## Finding the share of B replaced by Al that gives B2SbAs (R3m) the wanted mean nearest-neighbour distance

For B2SbAs (R3m), I'm looking for the share of B replaced by Al that gives a mean nearest-neighbour distance of 2.293 Å ± 0.020 Å, using r2SCAN in VASP. The settings we could run are 0, 25, 50, 87.5 and 100 %. Nothing in between was computed.

Run 1 at 87.5 % comes out at 2.447 Å. That's too high, and one run doesn't show which way to go, so the next is at 100 %. It gives 2.529 Å. A straight line through the last two runs reaches the target at about 64 %. The nearest available setting is 50 %, which gives 2.294 Å. Good enough. The search ends here, after three runs in total.